We search for the biaxial strain in the (0001) plane that brings the volume per atom of NbW4MoC6 (P-6m2) to 10.52 Å³, allowing 0.03 Å³, using PET-MAD-S 1.6 in UPET. Runs are possible only at -3, -2, -1 and 0 %, so the answer is limited to these settings.

The search begins at 0 %, which gives 10.69 Å³. Setting -1 % is tried next and gives 10.53 Å³. The choice follows from the last result being too high, since stretching a crystal usually gives it more volume. That meets the target of 10.52 Å³ within the tolerance. The search ends after two runs.